## A crystal with the wanted band gap among crystals of space group C2/m that contain nitrogen

We looked for a crystal with a band gap of 1.29 eV, give or take 0.06 eV, among 8 crystals of space group C2/m that contain nitrogen. Candidates were calculated one by one with r2SCAN in VASP. For the structures, we relied on a prior relaxation with PBEsol.

Here is the mean atomic mass of every candidate, known beforehand:

```
candidate,mean atomic mass (u)
Sc2AlGaInN5,37.1
Hf5N5O2,82.9
Hf4Cr3N7,69.1
YSc2Al3N6,28.7
TaNb4N5,62.3
YSc2InN4,43.7
Mg2CdC3N6,23.4
YSc2AlN4,32.7
```

For crystals of space group C2/m that contain nitrogen, earlier results point to a rule: a higher mean atomic mass usually means a smaller band gap. That guides the choice of candidates.

We start with Mg2CdC3N6, which gives 3.41 eV.

Too high. We move to a higher mean atomic mass and try TaNb4N5 (62.3 u), which gives 0.00 eV.

A linear estimate from the last two results points to a mean atomic mass of about 47.6 u. The closest remaining candidate is YSc2InN4, at 43.7 u, and it gives 1.33 eV.

That fits, so the search stops with this crystal.